# How the share of P replaced by C was adjusted to set the entropy at 298 K of MoP (WC type)

Our goal was an entropy at 298 K of 18.86 J/(K·mol of atoms), within 0.30 J/(K·mol of atoms), for MoP (WC type). The question was which share of P replaced by C gave this, and we found out by calculation with PET-OMAD-S in UPET. We could only run calculations at 0, 33.3, 66.7 and 100 %, so we limited the search to these settings.

As a starting point we chose 100 %. The result was 14.17 J/(K·mol of atoms). We had started at one end of the range, and the result there was already too low. Because no setting lay further out on that side, the search could only continue in the other direction. The next run used 33.3 % and returned 19.05 J/(K·mol of atoms). Since this was close enough to the target of 18.86 J/(K·mol of atoms), no further runs were needed. For reference, interpolation between the runs suggested that exactly 18.86 J/(K·mol of atoms) lay at about 35.9 %.